This search goes through 9 crystals of three elements to find one with a maximum zone-centre phonon frequency without LO shift of 548.1 cm⁻¹ within 20.0 cm⁻¹. The calculations use PET-MAD-S 1.6 in UPET, one crystal at a time.

For each candidate, the volume per atom is already known from previous calculations. The values are:

| candidate | structure | volume per atom (Å³) |
|---|---|---|
| ZnPtSn2 | P-3m1 | 21.160 |
| Ru3WN4 | P-3m1 | 10.217 |
| LaAlO3 | cubic perovskite | 10.773 |
| CsSbI4 | Cmmm | 54.895 |
| Zr3WSi4 | Pm | 16.476 |
| Mg3GaC | Pm-3m | 16.684 |
| In4Sb3P | Pmm2 | 32.395 |
| Hf3Si3P8 | Imm2 | 20.059 |
| SiGeO4 | I4_1md | 8.554 |

Since earlier results for crystals of three elements show that a larger volume per atom mostly goes with a lower maximum zone-centre phonon frequency without LO shift, the volume per atom serves as a guide in this search. For SiGeO4, the first crystal calculated, the result is 897.1 cm⁻¹. The result lies above the target. We therefore move to a larger volume per atom and calculate In4Sb3P (32.395 Å³), which yields 289.4 cm⁻¹. Following a straight line through the last two results, the target should lie near a volume per atom of 22.246 Å³. The closest remaining candidate, ZnPtSn2 at 21.160 Å³, gives 216.6 cm⁻¹. For ZnPtSn2 the value moved the wrong way, which shows that the volume per atom is not the only factor. The search continues from here. Since the value is too low, the next candidate is Ru3WN4, with a smaller volume per atom of 10.217 Å³. Its result is 539.1 cm⁻¹. This crystal is the one sought, and the search ends with four runs in total.